The task is to identify which of 12 crystals of space group Pm that contain nitrogen has a band gap within 0.10 eV of 0.80 eV, calculating the band gap with revPBE in GPAW 26.7.0 for one candidate at a time. Lattice parameters and atomic positions were fixed at the values from a PBEsol relaxation. Already available is the mean atomic mass of every candidate, as shown below.

```
candidate     mean atomic mass (u)
SiGe4SnN8                       39
Hf3Si2GeN8                      55
NbZn2BiN4                       61
GeSn5N8                         56
HfSi2GeSn2N8                    47
AlIn3N4                         53
Si3Ge3N8                        30
AlGa2InP2N2                     46
ScAl2InN4                       34
ScAl2GaN4                       28
Si2Ge3SnN8                      36
Si4GeSnN8                       30
```

Among crystals of space group Pm that contain nitrogen, a higher mean atomic mass has mostly gone with a smaller band gap in earlier results, and the search uses this as a guide. The search begins with Hf3Si2GeN8, which gives 2.15 eV. The result exceeds the target. Moving to a higher mean atomic mass, we take NbZn2BiN4 (61 u), which gives 0.83 eV. This crystal fits the requirement within the tolerance, which completes the search after two runs.